Maximum zone-centre phonon frequency without LO shift of Al3SbAs2 (I-4m2) as a function of biaxial strain in the (001) plane

For Al3SbAs2 (I-4m2), I searched for the biaxial strain in the (001) plane that gives a maximum zone-centre phonon frequency without LO shift of 351.4 cm⁻¹, within 1.0 cm⁻¹. The runs used PBE in the unnamed code. At the moment the only settings I can compute are -2, -1, 0, +1 and +2 %.

I started at +2 %. That gives 346.2 cm⁻¹. My first run sat at the very end of the available settings. Its value came out too low. So the search can only move in one direction. I ran +1 % next. The result is 352.0 cm⁻¹. This hits the target: +1 % gives 352.0 cm⁻¹.